Screening crystals that contain vanadium for a wanted maximum atomic spin moment

Goal: among 14 crystals that contain vanadium, find one whose maximum atomic spin moment is 1.058 μB, allowing 0.030 μB either way. We run r2SCAN+D3(BJ) in VASP for one candidate at a time. We start from the mean nearest-neighbour distance of the candidates, which earlier calculations have already provided.

| candidate | structure | mean nearest-neighbour distance (Å) |
|---|---|---|
| VW3Se2S6 | P3m1 | 2.4125 |
| VPtTe2S2 | P2/m | 2.4922 |
| V2WSe4S2 | P3m1 | 2.4560 |
| Zr2TiVS8 | P-3m1 | 2.4814 |
| VClO | Pmmn | 2.0967 |
| VSe2 | R3m | 2.4895 |
| V3SnSe8 | P-3m1 | 2.5348 |
| VReTe2S2 | P-6m2 | 2.5366 |
| VI2Cl2 | Cmmm | 2.4296 |
| VPtTe4 | P2/m | 2.6994 |
| VF4 | P2_1/c | 1.8128 |
| VSnSe4 | P2/m | 2.5625 |
| VTe2 | CdI2 type | 2.7089 |
| VSnSe2S2 | Pm | 2.4617 |

The choice is guided by a trend seen in earlier results for crystals that contain vanadium: the ones with a larger mean nearest-neighbour distance mostly have a larger maximum atomic spin moment. Starting with VW3Se2S6, we get 1.007 μB. Too low, so the next candidate should have a larger mean nearest-neighbour distance. We take V2WSe4S2 (2.4560 Å) and get 1.088 μB. This crystal meets the target of 1.058 μB within the tolerance, and the search ends.